A screen of crystals of two elements by degree of spin polarisation near the Fermi level

The candidates are 10 crystals of two elements, and the target is a degree of spin polarisation near the Fermi level of 13.2 %, within 3.0 %. Calculations with PW91 in VASP 6.6.1 treat them one at a time. All structures were first relaxed with PBE and then used for these calculations. Known values of mean atomic mass for the candidates are as follows.

```
candidate       mean atomic mass (u)
FeCl2 (rutile)                  42.2
NiRh7 (Im-3m)                   97.4
FeNi (C2/m)                     57.3
FeCo (P2_1/m)                   57.4
CoRu (Cmmm)                     80.0
Fe2Ni (I4/mmm)                  56.8
Ti3Mo (Fm-3m)                   59.9
Au7Mo (Im-3m)                  184.3
FeCo (C2/m)                     57.4
Fe7Ni (Im-3m)                   56.2
```

Earlier results for crystals of two elements show that those with a higher mean atomic mass mostly have a lower degree of spin polarisation near the Fermi level, and this guides the choice of candidates.

For FeCl2, the first candidate, the result is 100.0 %.

A value that is too high calls for a higher mean atomic mass, so Au7Mo, whose mean atomic mass is 184.3 u, is calculated next, giving 3.4 %.

Since the result falls short of the target, the next choice is NiRh7, whose mean atomic mass of 97.4 u is lower. It yields 13.6 %.

This is the crystal sought, and the search ends.